In this example we want to find the biaxial strain in the (0001) plane at which the volume per atom of Fe2Ni3 (R-3m) comes to 10.723 Å³, within 0.020 Å³. We answer this with calculations using PBEsol in VASP. Only -0.75, 0, +0.75 and +1.5 % are available as settings for the runs, and any answer must be chosen from among them.

The first run is made at -0.75 % and gives a value of 10.591 Å³. With a value that is too low, we can use what physics tells us to pick the next setting. In this case stretching a crystal usually gives it more volume, which points toward +0.75 %, and that setting gives 10.827 Å³.

The last two runs define a straight line that crosses the target at around +0.09 %. At 0 %, the closest setting to that, the result is 10.711 Å³. The result lies within the tolerance, which means the search is finished. Reaching 10.723 Å³ took three runs.